Here we have 9 crystals that contain oxygen. We want one whose volume per atom is 13.358 Å³, give or take 0.300 Å³. The runs use PBEsol+SOC in the unnamed code, one candidate at a time.

The mean atomic mass is already known for every candidate. The table lists it.

```
candidate	mean atomic mass (u)
TiO2 (P4_2/nmc)	26.62
Cu2O (Pn-3m)	47.70
GeO2 (P3_121)	34.88
In2O (Pn-3m)	81.88
KLaSn2O6 (P4/mmm)	51.14
LaClO (P4/nmm)	63.45
NbBiO4 (Cmmm)	60.98
SnO2 (P4_2/nmc)	50.24
BaZrO3 (cubic perovskite)	55.31
```

Among crystals that contain oxygen, a higher mean atomic mass mostly goes with a larger volume per atom. Earlier results show this. It guides our choice. We start with NbBiO4. The result is 14.043 Å³. The result is too high. A crystal with a lower mean atomic mass should help. We choose BaZrO3, at 55.31 u, and get 14.614 Å³. This goes against our guide. The result for BaZrO3 is further from the target. Clearly the mean atomic mass does not decide everything. The search goes on. Since the result lies above the target, I choose a candidate with a lower mean atomic mass. It is SnO2 (50.24 u), and the result is 11.397 Å³. The straight line through the last two results reaches the target at a mean atomic mass of about 53.33 u, and KLaSn2O6 (51.14 u) is closest among those left. It gives 13.362 Å³. It is within the tolerance, so the search ends with this crystal.